The question was at which strain along [100] under uniaxial stress the uniaxial stress of Si2N2O (Cmc2_1) reaches 7.07 GPa, within 0.70 GPa. I answered it with LDA calculations in VASP 6.6.1. Keep in mind that the calculations can only be done at -2.4, -1.2, +1.2 and +2.4 %.

The first run, at +1.2 %, gave 3.31 GPa. With the current value too low, and given that more stretching needs more tensile stress, the sensible next step was +2.4 %. It produced 6.66 GPa. Since that falls inside the tolerance, no further runs were needed. In total it took two runs.